Question: which of 9 crystals of space group I4/mmm has a volume per atom of 25.033 Å³, within 0.600 Å³? We calculate the volume per atom with LDA in CP2K 2026.2, one candidate at a time.

The mean atomic mass is known for all candidates. Here it is:

```
candidate  mean atomic mass (u)
Zn2Sn3O5                   56.7
LaC2                       54.3
CsAgO                      85.6
NaBrF                      40.6
ScCu3                      58.9
Zr4Bi4C                   134.8
Si2Ge                      42.9
Ti2Te2C                    72.6
Ca2Sb                      67.3
```

The choice is guided by earlier results for crystals of space group I4/mmm, in which a higher mean atomic mass mostly meant a larger volume per atom.

1. LaC2 first. Its volume per atom is 16.225 Å³.
2. Too low. So next a crystal with a higher mean atomic mass: CsAgO, whose mean atomic mass is 85.6 u. It gives 25.183 Å³.

That fits, so the search stops with this crystal after two runs.